Adjustment of strain along [11-20] under uniaxial stress to meet a band gap specification for MgTe (wurtzite)

The task is to locate the strain along [11-20] under uniaxial stress at which MgTe (wurtzite) reaches a band gap of 2.368 eV, with a tolerance of 0.005 eV. Calculations were done with LDA in VASP. Runs are available only at -3, -2, -1 and 0 %.

Starting at 0 % yields 2.433 eV. The first run used the setting at one end of the range, and its value came out too high. Only settings on one side remain, so −1 % is next. It gives 2.410 eV. Drawing a straight line through the last two results puts the target near −2.8 %. At −3 %, the nearest setting available, the result is 2.325 eV. The next setting comes from a straight line through the last two runs, which hits the target at roughly −2.0 %. Nearest available is −2 %, with 2.371 eV. Since this is within tolerance, the search ends after four runs.